## Searching crystals that contain oxygen for a given density

The search covers 13 crystals that contain oxygen. Target: a density of 9.357 g/cm³, within 0.300 g/cm³. Each candidate is calculated in turn, with PBEsol in GPAW. For every candidate, the mean atomic mass is already known:

```
candidate         structure  mean atomic mass (u)
Ba2TaBiO6             Fm-3m                  76.1
Sr2ZrTiO6              P4mm                  41.0
CoBiO3                 P4mm                  63.2
WGeO5                  Pmma                  48.1
Ca4P2O               I4/mmm                  34.0
SnSiO4                P-3m1                  35.1
Hf2NO                  R-3m                  96.7
HfSiSn2O8               R3m                  47.7
Sn3CO8                 Cmmm                  41.3
TiNbPb2O6            P4/mmm                  65.1
ZnGeO2               Cmc2_1                  42.5
BaPbO3     cubic perovskite                  78.5
CaLu2CrO6               R-3                  53.8
```

The choice is guided by earlier results for crystals that contain oxygen. There, a higher mean atomic mass usually means a higher density.

The first candidate is Sn3CO8. Its density comes out at 6.465 g/cm³.

That is too low. The next candidate has a higher mean atomic mass: CoBiO3, at 63.2 u. It gives 9.346 g/cm³.

The result matches 9.357 g/cm³. This crystal is the answer.